This section describes a search for the share of Sr replaced by Ba at which the calculated volume per atom of SrZrO3 (Pnma) equals 14.642 Å³ within 0.050 Å³. All runs used SevenNet-l3i5 as implemented in SevenNet 0.13.0. Runs are available at 0, 25, 50, 75 and 100 % and at no other settings.

The initial setting of 100 % results in 15.397 Å³. Since the first run was made at an extreme setting and the value obtained was too high, the remaining settings all lie on one side. Of these, 75 % is the next, and it gives 15.145 Å³.

The last two values, joined by a straight line, point to about 25 %. Since 25 % is the closest available setting, it was used next and gives 14.613 Å³. This lies within the tolerance, and the search ends here.